At which pressure does the width of the top valence band of TlSnI3 (Cmcm) reach 0.84 eV, within 0.01 eV? Calculations with PBEsol in the unnamed code answer this. Calculations are available only at 0, 0.3, 0.7, 1.5, 3 and 5 GPa.

A first calculation at 0 GPa yields 0.80 eV.
A result that is too low at an extreme setting leaves settings on one side only. The search therefore continued with 0.3 GPa. This run gave 0.84 eV.
The value is within the tolerance of the target, so the search stopped.